Goal: find, among 9 point defects in crystals that contain manganese, a crystal whose change in volume per atom is 12.32 % give or take 0.10 %. Method: HSE06, code: unnamed code, one crystal per run.

For each candidate, the distance to the site's neighbours is known from earlier calculations and is given in the following table.

```
candidate	crystal structure	defect	mean distance to neighbours (Å)
MnPd	CsCl type	Fe-doped, cell of 32 atoms	2.6819
MnNi3	Cu3Au type	Cu-doped, cell of 32 atoms	2.5574
Mn2Al	I4/mmm	Re-doped, cell of 27 atoms	2.4668
MnPt3	Cu3Au type	Pd-doped, cell of 32 atoms	2.7689
MnAl12	Im-3	Co-doped, cell of 52 atoms	2.6638
MnB2	P6/mmm	S-doped, cell of 24 atoms	1.9088
Mn5Si3	P6_3/mcm	Fe-doped, cell of 32 atoms	2.6477
MnNiHO3	Cmc2_1	Au-doped, cell of 24 atoms	2.1457
MnRu2Sb	Heusler	Fe-doped, cell of 32 atoms	2.6477
```

Among point defects in crystals that contain manganese, a larger distance to the site's neighbours mostly goes with a smaller change in volume per atom, according to earlier results. This tells us where to look first.

For Re-doped Mn2Al, the first candidate, the change in volume per atom is 1.61 %. Too low. The next candidate is S-doped MnB2, with a smaller distance to the site's neighbours of 1.9088 Å, and it gives 12.31 %. This is within the tolerance, so the search ends with this crystal after two runs.